Among 12 films that contain germanium, one with an ionisation energy of 4.771 eV (tolerance 0.100 eV) is sought. Each candidate is calculated in turn at the PBEsol level in Quantum ESPRESSO. Values of band gap for each candidate, from earlier calculations, are listed below.

```
candidate           crystal structure             film  band gap (eV)
GeSnSb2Te3Se2(010)                 Cm            5.9 Å          0.730
Si5Ge4C(100)                     Imm2            3.7 Å          0.694
GeSn(110)                 zinc blende  8.6 Å, H-capped          0.670
MgGeN2(010)                    Pna2_1           13.2 Å          2.233
GeS(11-20)                        R3m            3.8 Å          1.014
GeTe(11-20)                       R3m            6.2 Å          0.368
HfPtGe(110)              half-Heusler            4.3 Å          0.212
MgGeO3(0001)                      R-3           18.3 Å          3.820
GeO2(110)                      C222_1           13.2 Å          0.689
TiGeO4(100)                      Cmmm           12.8 Å          1.588
Ge2Sb2Te5(010)                     Cm           12.0 Å          0.353
Si2GeSnC2(010)                     Cm            6.9 Å          0.239
```

In earlier results for films that contain germanium, band gap and ionisation energy mostly increase together. Candidates are chosen accordingly.

MgGeO3(0001) is calculated first and gives 5.827 eV. The result exceeds the target. The next candidate has a smaller band gap: TiGeO4(100) (1.588 eV), which gives 7.601 eV. For TiGeO4(100), the value shifted in the wrong direction. The band gap therefore does not determine the result alone, and further candidates are needed. Since the value is above the target, HfPtGe(110) is chosen next for its smaller band gap of 0.212 eV. It yields 4.181 eV. The linear estimate is a band gap of about 0.449 eV. Among the candidates not yet calculated, GeTe(11-20) is closest with 0.368 eV. It gives 4.780 eV. The crystal therefore matches the target, and no further candidates are needed.